We have 13 crystals that contain bismuth and want one with a volume per atom of 18.09 Å³, give or take 0.70 Å³. The volume per atom is obtained from SevenNet-0 calculations in SevenNet 0.13.0, for one candidate after another. For each candidate the mean atomic mass is known in advance, as shown in the following table.

```
candidate            mean atomic mass (u)
La4Bi2O3 (P-6m2)                      114
Zn2Bi (P6/mmm)                        113
Ag2BiSb (P-6m2)                       137
Zr2AuBiO6 (P4/mmm)                     68
CaIn2BiP (P6_3mc)                     102
Li3Al2Bi2 (C2/m)                       70
Y2BiO2 (I4/mmm)                        84
Sn4Bi3SbO14 (R-3m)                     66
CaBi2 (Cmcm)                          153
Li2Pt4BiAsO8 (P4mm)                    75
SrTaPbBiO6 (Cm)                        78
Sr2NbBiO6 (Pmm2)                       57
RbTl2Bi (Heusler)                     176
```

In earlier results for crystals that contain bismuth, candidates with a higher mean atomic mass have mostly had a larger volume per atom, which points the search in a useful direction. The search begins with RbTl2Bi, which gives 35.42 Å³. To bring the value down, we pick Y2BiO2, whose mean atomic mass of 84 u is lower. This yields 20.81 Å³. Too high. The next candidate, Li3Al2Bi2, has a lower mean atomic mass (70 u) and gives 23.46 Å³. Here the rule of thumb fails, since Li3Al2Bi2 moves the result away from the target. We bear in mind that the mean atomic mass is not all that counts and continue. To bring the value down, we pick Sr2NbBiO6, whose mean atomic mass of 57 u is lower. This yields 17.60 Å³. This result is within the tolerance of the target value, so the search stops, having needed four runs.